A search for a wanted band gap among crystals that contain oxygen

The question is which of 11 crystals that contain oxygen has a band gap of 7.181 eV, within 0.300 eV. The band gap is calculated for one candidate at a time, with r2SCAN in GPAW.

Earlier calculations give the mean nearest-neighbour distance of each candidate. The table lists them.

| candidate | mean nearest-neighbour distance (Å) |
|---|---|
| BaZrFe2O6 (P4/mmm) | 2.059 |
| SiCO4 (P2_1) | 1.414 |
| SiO2 (Cc) | 1.617 |
| Cu2O3 (Pn-3m) | 2.016 |
| Sr2TiRuO6 (P4/mmm) | 2.114 |
| TiGeO4 (Pnc2) | 1.869 |
| Nb2MoO6 (P4_2/mnm) | 2.011 |
| TaWO4 (I-4m2) | 1.991 |
| Zn2Al3InO8 (R-3m) | 1.947 |
| Ag2SnPbO4 (P-6m2) | 2.163 |
| HfSi2GeO8 (Immm) | 1.830 |

Among crystals that contain oxygen, a larger mean nearest-neighbour distance mostly goes with a smaller band gap. Earlier results show this. We use it to choose the next candidate. First, Sr2TiRuO6 is calculated. Its band gap is 0.000 eV. This result is too low. A crystal with a smaller mean nearest-neighbour distance is tried next. That is SiO2, with a mean nearest-neighbour distance of 1.617 Å. It gives 6.369 eV. This is below the target. A smaller mean nearest-neighbour distance should help. SiCO4 has a mean nearest-neighbour distance of 1.414 Å, and its result is 7.373 eV. This crystal meets the target within the tolerance. No further candidates are needed.